### Biaxial strain in its plane as a means of setting the minimum optical phonon frequency of ZnH2O2 (single layer)

The aim is to determine the biaxial strain in its plane for which ZnH2O2 (single layer) attains a minimum optical phonon frequency of 226.60 cm⁻¹, within a tolerance of 0.40 cm⁻¹. The calculations are carried out in the unnamed plane-wave code with r2SCAN. Calculations are available only at the following settings: 0, +0.5, +1 and +2 %.

The search begins at 0 %, where the result is 229.02 cm⁻¹. At the extreme setting used first, the value was too high. This leaves only the settings on one side to be tried. The run at +1 % gives 224.75 cm⁻¹. A linear estimate based on the last two results places the target near +0.57 %. The closest setting that can be used is +0.5 %, and it yields 226.88 cm⁻¹. The deviation from the target is within the tolerance, and the search stops here.